## Screening crystals of space group P3m1 for a target elastic constant C44

Which of these 12 crystals of space group P3m1 has an elastic constant C44 of 73.62 GPa, within 6.00 GPa? The elastic constant C44 is calculated with PET-MAD-S 1.6 in UPET 0.3.1, one candidate at a time. The mean nearest-neighbour distance of every candidate is already known from earlier calculations:

| candidate | mean nearest-neighbour distance (Å) |
|---|---|
| AlCuAgIr | 2.57 |
| GaBP2 | 2.08 |
| Al3SbAsN | 2.23 |
| Ga3In2BSb6 | 2.60 |
| CdSnPbSe3 | 2.95 |
| Al3SbPN | 2.18 |
| Sc3Al2InN6 | 2.00 |
| MgCd3Se2S2 | 2.55 |
| Nb2MoCN2 | 2.21 |
| Si5Pb3 | 2.49 |
| Ti2W3CN4 | 2.14 |
| La2Au2GePb | 2.90 |

For crystals of space group P3m1, earlier results point to a rule: a larger mean nearest-neighbour distance usually means a lower elastic constant C44. That guides the choice of candidates.

The search begins with La2Au2GePb, at 34.80 GPa. Too low. We move to a smaller mean nearest-neighbour distance and try Ga3In2BSb6 (2.60 Å), which gives 24.14 GPa. Ga3In2BSb6 didn't behave as the rule of thumb suggests, and the result drifted from the target. Other factors besides the mean nearest-neighbour distance matter here, and we keep going. Since that is too low, we pick Al3SbAsN, whose mean nearest-neighbour distance is smaller at 2.23 Å. Its result is 27.32 GPa. Since that is too low, we pick GaBP2, whose mean nearest-neighbour distance is smaller at 2.08 Å. Its result is 69.64 GPa. This is the crystal the search was after, found after four runs.